Let us ask at what pressure the density of ScCuS2 (P3m1) equals 4.04 g/cm³, allowing a tolerance of 0.01 g/cm³. The answer comes from calculations with PBE, made in Quantum ESPRESSO. For this question the available settings are 0, 1.5, 3 and 6 GPa, and the answer must be drawn from among them.

Starting at 0 GPa, we find 3.91 g/cm³. The value so far is too low. Since pressure raises the density, the next setting lies on the side that corrects this, and it is 3 GPa. It gives 4.04 g/cm³. This lies within the tolerance of the target, so the search ends after two runs.